# A target minimum direct gap among crystals of space group Pmma that contain oxygen

Out of 9 crystals of space group Pmma that contain oxygen, one is sought whose minimum direct gap equals 2.61 eV within 0.10 eV. The minimum direct gap is computed candidate by candidate with PBE in CP2K. The mean atomic mass of each candidate needs no new calculation. It is given in the table below.

```
candidate,mean atomic mass (u)
LaHfNO2,72.68
TiSiO4,23.32
KLaZr2O6,45.64
LuScAl2O6,36.99
CaPbO2,69.82
TiSnO4,38.43
LaTiNO2,46.56
LaZrNO2,55.23
LuYAl2O6,41.38
```

In crystals of space group Pmma that contain oxygen, the minimum direct gap and the mean atomic mass have mostly varied in opposite directions in earlier results. The search relies on this tendency when choosing candidates. The calculation begins with LaZrNO2 and yields 1.25 eV. This result is too low. A crystal with a lower mean atomic mass is taken next. This is TiSnO4, with a mean atomic mass of 38.43 u, and it gives 2.57 eV. This is the crystal that was looked for. No further candidate needs to be examined.